**Finding the strain along [110] under uniaxial stress that gives ScInN2 (P4/mmm) a target minimum direct gap**

We want to find the strain along [110] under uniaxial stress at which ScInN2 (P4/mmm) has a minimum direct gap of 3.014 eV, to within 0.005 eV, using r2SCAN0 in VASP. The crystal structures used here had been relaxed beforehand with r2SCAN. Only the settings -1, -0.5, 0, +0.5 and +1 % are available for runs, so the search is limited to these.

A first run at 0 % comes out at 2.993 eV.
The value is too low, and one run cannot show which direction helps, so we add a run at +1 %, giving 2.941 eV.
A straight line through the last two runs reaches the target at about −0.40 %. The nearest available setting is −0.5 %, and it gives 3.014 eV.
That is close enough to the target of 3.014 eV, and no further runs are needed.